## NbN (WC type): the thickness of a film with (11-20) faces required for a prescribed density of states near the Fermi level

To determine at which thickness of a film with (11-20) faces the density of states near the Fermi level of NbN (WC type) comes to 0.620 states/eV per atom (within 0.010 states/eV per atom), we performed a series of PBE+SOC calculations with SIESTA. All calculations were carried out on structures that had been relaxed beforehand using PBEsol. Runs can be carried out only at 4.4, 5.9, 7.3 and 8.8 Å, with no intermediate settings.

Starting at 8.8 Å, we obtain 0.550 states/eV per atom. With the first run placed at one end of the range of settings and its result too low, all remaining candidates lie on a single side. Among them, 5.9 Å comes next, and it gives 0.619 states/eV per atom. This value is within the tolerance, so the search ends after two runs.